Here is how I searched 15 crystals of space group Pm that contain tin for a volume per atom of 18.2 Å³, to within 0.8 Å³. Each candidate was calculated separately with MACE-MPA-0 in MACE. The mean atomic mass is already known for every candidate, and I list it below.

| candidate | mean atomic mass (u) |
|---|---|
| ZrTiSnPb3O9 | 68 |
| Zn3Ag3Sn2 | 95 |
| NiCu4AgSn2 | 82 |
| Sn2BiSb3Te8 | 131 |
| CoNiPd2Si2Sn2 | 78 |
| CuAg2Sn | 99 |
| NaLiLa2Sn4O12 | 49 |
| GeSnBiSb3Te8 | 128 |
| Zr2SnPb3O9 | 71 |
| Mg3ZnSn2O8 | 36 |
| Ge2SnN4 | 46 |
| ZrSi2SnO8 | 33 |
| Ge6SnPb | 95 |
| NiAg2Sn | 98 |
| SiGe4SnN8 | 39 |

From what we already know about crystals of space group Pm that contain tin, a larger volume per atom usually comes with a higher mean atomic mass. That guided the next pick.

The first candidate was ZrTiSnPb3O9. Its volume per atom is 14.5 Å³. As the last result was too low, the search moved to a higher mean atomic mass and took NiCu4AgSn2 (82 u), giving 14.9 Å³. Too low. Next I took NiAg2Sn, whose mean atomic mass is higher (98 u), and got 17.3 Å³. From a linear estimate based on the last two results, the target should be near a mean atomic mass of 104 u. The closest remaining candidate is CuAg2Sn, at 99 u, which gave 17.8 Å³. So this is the crystal I was looking for, and I stopped after four runs.